The task: among 11 crystals that contain hafnium, find a crystal with a maximum zone-centre phonon frequency without LO shift of 780 cm⁻¹, within 20 cm⁻¹. MACE with MACE-MPA-0 calculates one candidate after another. We start from the mean atomic mass of each candidate, which the table gives:

```json
[
  {"candidate": "HfTiC", "structure": "Cmmm", "mean atomic mass (u)": 79.46},
  {"candidate": "ZrHfPtP", "structure": "P2_1/m", "mean atomic mass (u)": 123.94},
  {"candidate": "Zr2HfNbN4", "structure": "P-6m2", "mean atomic mass (u)": 63.73},
  {"candidate": "ZrHfWN3", "structure": "P3m1", "mean atomic mass (u)": 82.60},
  {"candidate": "Zr2HfSiO8", "structure": "Pmm2", "mean atomic mass (u)": 43.08},
  {"candidate": "Hf2GeN4", "structure": "Pm", "mean atomic mass (u)": 69.38},
  {"candidate": "BaCaHf2O6", "structure": "I4mm", "mean atomic mass (u)": 63.04},
  {"candidate": "BaCaHf2O6", "structure": "Amm2", "mean atomic mass (u)": 63.04},
  {"candidate": "Cs4HfSnI12", "structure": "R-3m", "mean atomic mass (u)": 130.65},
  {"candidate": "HfPt7Si8", "structure": "Pm", "mean atomic mass (u)": 110.55},
  {"candidate": "Hf4SeS7", "structure": "R3m", "mean atomic mass (u)": 84.78}
]
```

To choose among the candidates, the search uses what earlier results show for crystals that contain hafnium, namely that a higher mean atomic mass mostly comes with a lower maximum zone-centre phonon frequency without LO shift.

The search starts with Hf2GeN4, whose maximum zone-centre phonon frequency without LO shift comes out as 700 cm⁻¹. The value falls short, so the search moves to a lower mean atomic mass. BaCaHf2O6 (I4mm), at 63.04 u, returns 796 cm⁻¹. The crystal thus fulfils the condition, and the search ends after two runs.